Target formation energy among crystals that contain tungsten

Target: a formation energy of -0.2589 eV/atom, within 0.0300 eV/atom, among 8 crystals that contain tungsten. Each candidate is calculated in turn with PBEsol in SIESTA.

The table lists the volume per atom of the candidates, taken from earlier calculations.

```
candidate   structure  volume per atom (Å³)
WMoSi4           Cmmm                  13.4
W2MoSiGe5          C2                  14.8
TiAl4W           Fdd2                  18.4
W2MoO9           Cmmm                  15.1
PdPtW6         P4/mmm                  15.4
W2MoSi3Ge3         C2                  14.2
ReW3             Immm                  15.5
Nb2W2CN3         Cmmm                  10.5
```

Among crystals that contain tungsten, a larger volume per atom has mostly gone with a higher formation energy in earlier results. The search uses this as a guide. The first candidate is Nb2W2CN3, with a formation energy of -0.6723 eV/atom. Too low, so we move to a larger volume per atom: WMoSi4, with 13.4 Å³, gives -0.5308 eV/atom. This is too low, so a crystal with a larger volume per atom is next: W2MoSi3Ge3, at 14.2 Å³. It gives -0.1820 eV/atom. Of the values computed in three runs, the one for W2MoSi3Ge3 (-0.1820 eV/atom) came closest. By those results and the search rule, the wanted crystal should have a volume per atom between 13.4 Å³ and 14.2 Å³. No untried candidate falls there, so the search ends without a result.